Finding the pressure at which Te (P3_221) reaches a target lattice parameter a

To find the pressure that gives Te (P3_221) a lattice parameter a of 4.2840 Å (within 0.0040 Å), I ran a series of LDA calculations in CP2K 2026.2. Of all the settings one might want, only 0, 0.5, 1 and 1.5 GPa can actually be computed.

The first calculation is at 0.5 GPa and yields 4.3076 Å. So far the result is too high, and because pressure usually shortens the lattice parameters, the search moves to 1.5 GPa. That run gives 4.2604 Å. The linear estimate from the last two runs is about 1.00 GPa. The nearest setting I can use is 1 GPa, and it gives 4.2835 Å. That falls within the tolerance around the target, which ends the search.